Crystals that contain gallium: search for a crystal with the required minimum direct gap

Calculations with PBEsol in VASP were run one candidate at a time to find which of 11 crystals that contain gallium gives a minimum direct gap of 1.86 eV within 0.05 eV. The volume per atom of each candidate was already known from earlier calculations and is listed below.

```
candidate         volume per atom (Å³)
ScGaP2 (P3m1)                    22.68
Al4Ga2As3P3 (Pm)                 21.56
YV2GaO8 (I-4)                    10.68
NaGaTeS (R3m)                    29.52
Al5Ga3As8 (P1)                   22.84
AlGaS3 (Pmn2_1)                  22.27
AlGa2P3 (C2)                     20.22
ScAl4Ga3N8 (Cm)                  11.25
Y2Ga3N5 (R-3m)                   11.35
GaCuSeS (P-4)                    19.85
Y2Ga3N5 (I4/mmm)                 11.78
```

The candidates were ordered using a trend found in earlier results for crystals that contain gallium: those with a larger volume per atom mostly had a smaller minimum direct gap.

Y2Ga3N5 (R-3m) was calculated first. Its minimum direct gap came out at 1.69 eV. To bring the value up, a smaller volume per atom was needed. YV2GaO8, at 10.68 Å³, was calculated and returned 1.84 eV. This crystal fulfilled the target, 1.86 eV, and the search ended after two runs.